# HfSeS (single layer): finding the biaxial strain in its plane that gives a wanted mean nearest-neighbour distance

At what biaxial strain in its plane does the mean nearest-neighbour distance of HfSeS (single layer) reach 2.5481 Å, within 0.0009 Å? Calculations with LDA in Quantum ESPRESSO were used to find out. Bear in mind that we can only look at 0, +0.8, +1.6 and +2.4 %, since those are the settings for which runs can be done here.

The first run, at 0 %, gives 2.5432 Å. The value so far is too low. Since stretching a crystal usually moves its atoms apart, the next setting to try is +0.8 %, which gives 2.5486 Å. That meets the target within the tolerance, which ends the search after two runs. To hit 2.5481 Å exactly, interpolation between the runs suggests a setting of about +0.726 %.